**Search among gallium vacancies for a wanted defect formation energy**

Aim: among 9 gallium vacancies, find one with a defect formation energy of 2.191 eV, within 0.040 eV. Candidates are calculated one by one with rev-vdW-DF2 in VASP 6.6.1. Known maximum shift of a host atom per candidate, taken from previous calculations:

```
candidate    crystal structure                                                                  defect  max. shift of a host atom (Å)
Ga8Te2Se3S3                 P1                              Ga vacancy (site 5 of 8), cell of 31 atoms                          1.204
Al2GaBN4                    Pm                                            Ga vacancy, cell of 31 atoms                          0.147
Ga3InS4                   P3m1                              Ga vacancy (site 2 of 3), cell of 31 atoms                          0.689
GaInS2                  P6_3mc                                            Ga vacancy, cell of 31 atoms                          1.175
Ga4Se3S                   P3m1                              Ga vacancy (site 1 of 8), cell of 47 atoms                          2.234
Ga2TeSe                  P-6m2                    Ga vacancy (next to 1 Ga and 3 Se), cell of 31 atoms                          0.762
GaBS2                    P-6m2                                            Ga vacancy, cell of 31 atoms                          1.175
GaIn3Se2S2                 R3m  Ga vacancy, +2.4% biaxial strain in the (0001) plane, cell of 31 atoms                          1.229
GaInSe2                  P-3m1                                            Ga vacancy, cell of 31 atoms                          1.143
```

For gallium vacancies, maximum shift of a host atom and defect formation energy have mostly moved in opposite directions in earlier results: a larger maximum shift of a host atom, a lower defect formation energy. Candidates are picked accordingly.

First run on the Ga vacancy in Ga3InS4: 3.256 eV.

The result is too high. The next candidate is the Ga vacancy in GaInSe2, with a larger maximum shift of a host atom of 1.143 Å. It gives 2.242 eV.

A larger maximum shift of a host atom should lower the result. Candidate the Ga vacancy in GaInS2 (1.175 Å) gives 2.585 eV.

The result for the Ga vacancy in GaInS2 moved away from the target, against the rule of thumb. The maximum shift of a host atom is not all that counts. Since the value is above the target, the Ga vacancy in GaIn3Se2S2 follows, with its larger maximum shift of a host atom of 1.229 Å. It gives 2.170 eV.

This crystal meets the target within tolerance, found after four runs. End of search.